The question here is at which strain along [100] under uniaxial stress the density of LiMnRhO4 (Imma) reaches 5.366 g/cm³, within 0.005 g/cm³. We answer it with PBEsol calculations in Quantum ESPRESSO 7.5. We were able to run the calculations at -2, -1, 0, +1 and +2 %, and at no other settings.

We begin at 0 %, which yields 5.351 g/cm³.
Because stretching a crystal usually lowers its density, a result that is too low tells us which side of the range to try next. We therefore choose -1 % and obtain 5.375 g/cm³.
The target of 5.366 g/cm³ lies between the results for -1 % and 0 %. These are neighbouring settings, and neither is within the tolerance, so the search stops without a match. Of the two, -1 % is closer, at 5.375 g/cm³. Drawing a straight line between the results, the target would be reached at about -0.6 %.